The goal is to find, among 10 crystals that contain zirconium, a crystal whose elastic constant C33 is 242.95 GPa to within 10.00 GPa. The elastic constant C33 was computed with MACE-MPA-0+D3(BJ) in MACE, candidate by candidate. The table below lists the volume per atom of each candidate, as known from earlier calculations.

| candidate | volume per atom (Å³) |
|---|---|
| ZrHf4Se10 (P-3m1) | 24.031 |
| ZrPtS4 (P3m1) | 20.580 |
| ZrHfGe2O8 (I-4m2) | 11.868 |
| Zr3HfO8 (R-3m) | 11.122 |
| Ca2ZrPbO6 (P4/mmm) | 14.609 |
| Ba2ZrPbO6 (P4/mmm) | 15.624 |
| ZrSe2 (CdI2 type) | 24.572 |
| Zr2Se3S (P3m1) | 23.972 |
| BaSr2ZrTi2O9 (P-3m1) | 13.068 |
| Sr2ZrPbO6 (P4/mmm) | 14.954 |

The earlier results for crystals that contain zirconium point to a trend: a larger volume per atom mostly goes along with a lower elastic constant C33. That's what guides the choice here. I started with ZrHf4Se10, which gives 38.81 GPa. Since the result is below the target, I picked a crystal with a smaller volume per atom, Ba2ZrPbO6 with 15.624 Å³, and got 248.56 GPa. This one meets the target of 242.95 GPa, so the search ends here after two runs.